Finding the biaxial strain in the (001) plane that gives Ta5Ge3 (I4/mcm) a desired density

Suppose we need the density of Ta5Ge3 (I4/mcm) to be 13.708 g/cm³, within 0.030 g/cm³. Calculations with PBEsol in Quantum ESPRESSO tell us which biaxial strain in the (001) plane achieves this. Calculations are available only at the following settings: 0, +1.2, +2.4 and +3.6 %.

The search opens with a run at 0 %, which gives 14.296 g/cm³.

The value so far is too high. Since stretching a crystal usually lowers its density, the next setting to try is +1.2 %, which gives 14.100 g/cm³.

From a linear estimate based on the last two runs, the target should be reached near +3.6 %. The closest setting we can use is +3.6 %, and it yields 13.711 g/cm³.

This is within the tolerance, so the search ends here after three runs.

Each run mentioned above appears in the table that follows, listed in the sequence in which it was made.

```
strain (%)  density (g/cm³)
0                    14.296
1.2                  14.100
3.6                  13.711
```